Searching among crystals that contain yttrium for a chosen lattice thermal conductivity at 300 K

To find which of 12 crystals that contain yttrium reaches a lattice thermal conductivity at 300 K of 1.45 W/(m K) within 0.30 W/(m K), candidates are calculated in turn with PET-OMAD-S in UPET 0.3.1.

For each candidate, the transverse speed of sound has been computed before. The following table lists these values.

| candidate | transverse speed of sound (km/s) |
|---|---|
| YScAl2N4 (P2/m) | 4.927 |
| RbYS2 (R-3m) | 2.693 |
| YTlTe2 (R-3m) | 1.710 |
| YScInN3 (P3m1) | 3.921 |
| YNiSb (half-Heusler) | 2.828 |
| CsYSe2 (R-3m) | 2.155 |
| YPO4 (I4_1/amd) | 3.906 |
| YScIn2N4 (P2/m) | 3.670 |
| Y2Sc2InN5 (C2/m) | 4.349 |
| Y2O3 (P-3m1) | 2.924 |
| YSc2InN4 (R-3m) | 4.382 |
| YTlSe2 (R-3m) | 1.856 |

The search is guided by a trend seen in earlier results for crystals that contain yttrium, where a higher transverse speed of sound mostly comes with a higher lattice thermal conductivity at 300 K. The first candidate is Y2Sc2InN5, and its lattice thermal conductivity at 300 K comes out as 6.03 W/(m K). The result lies above the target, so the next choice is Y2O3, with a lower transverse speed of sound of 2.924 km/s. This gives 4.82 W/(m K). Since the last result is too high, YTlSe2 is chosen next for its lower transverse speed of sound of 1.856 km/s. The calculation gives 1.24 W/(m K). That value is close enough to the target of 1.45 W/(m K), so this crystal is the one sought.